Finding a crystal with a target electron affinity among films that contain oxygen

Which of 11 films that contain oxygen has an electron affinity of 4.9 eV, within 0.2 eV? We calculate the electron affinity for one candidate at a time, with PW91 in SIESTA. We start from the band gap values of the candidates, which come from earlier calculations:

```
candidate	crystal structure	film	band gap (eV)
SnO2(100)	rutile	7.2 Å	1.184
LuScO3(001)	–	12 Å, O at the surface	3.866
GeO2(0001)	P3_121	7.7 Å	2.383
Lu2Sc2SeO5(001)	–	12 Å, Se at the surface	0.436
MgZnO2(11-20)	P3m1	4.9 Å	2.252
ZnO(10-10)	wurtzite	11.4 Å	1.107
TiO2(001)	P4_2/mnm	5.9 Å	2.663
MgO(001)	rock salt	10.5 Å	3.797
Al2O3(100)	C2/m	17.4 Å	4.240
BaO2(001)	I4/mmm	10.4 Å	2.533
Au2O3(010)	Fdd2	13.0 Å	0.161
```

We can use a trend from earlier results: in films that contain oxygen, a larger band gap usually comes with a smaller electron affinity. First comes Al2O3(100): 2.8 eV. This lies below the target. A crystal with a smaller band gap comes next, namely TiO2(001) (2.663 eV), and the result is 4.1 eV. Since the value is too low, the next candidate has a smaller band gap: MgZnO2(11-20) with 2.252 eV, giving 3.4 eV. MgZnO2(11-20) does not follow the rule of thumb, since its result is further from the target. So band gap is only a rough guide, and the search continues. Since the value is too low, the next candidate has a smaller band gap: ZnO(10-10) with 1.107 eV, giving 4.8 eV. That is close enough to the target of 4.9 eV, so this crystal is the answer.